### Which of the crystals of space group C2/m has the wanted effective electron mass

Here we search 12 crystals of space group C2/m for an effective electron mass of 1.56 mₑ, allowing 0.02 mₑ. The calculations use PBEsol in VASP and treat one candidate at a time.

Before starting, it helps to recall the band gap of the candidates, known from earlier calculations:

```
candidate      band gap (eV)
Bi4INO4                 0.32
Sc4AlInN6               0.87
LaInAu2O4               1.36
Mg2CdO3                 1.93
HfGa4O8                 2.85
MgHfO3                  4.28
Sr2ZnTeO6               1.68
Al6GaInN8               2.37
SiGe2Sn3N8              1.07
Sc2AlGa3In2N8           0.97
Sr2WO5                  2.77
Ga2In2SiO8              1.75
```

Earlier results for crystals of space group C2/m show that those with a larger band gap mostly have a larger effective electron mass. We use this to guide the choice of candidates.

The calculation for Mg2CdO3 comes first and gives 0.26 mₑ. Since the value is too low, the next candidate should have a larger band gap. We take HfGa4O8, with 2.85 eV, which gives 0.31 mₑ. The result is below the target. We therefore choose a candidate with a larger band gap, namely MgHfO3 at 4.28 eV, and obtain 1.56 mₑ. With this, the target of 1.56 mₑ is met, and the search among the crystals ends.